We search for the biaxial strain in the (0001) plane that brings the volume per atom of GaN (wurtzite) to 11.700 Å³ within 0.030 Å³, using PBEsol in VASP 6.6.1. The setup permits calculations at 0, +1, +2 and +3 % and at no other settings.

The search begins at 0 %, which gives 11.360 Å³. The current result is too low, and stretching a crystal usually gives it more volume. The search therefore tries +1 % next and obtains 11.533 Å³.

The straight line through the two latest runs hits the target at about +2.0 %. We take +2 %, the nearest setting, and obtain 11.707 Å³. This is close enough to 11.700 Å³ to meet the tolerance, so no further runs follow.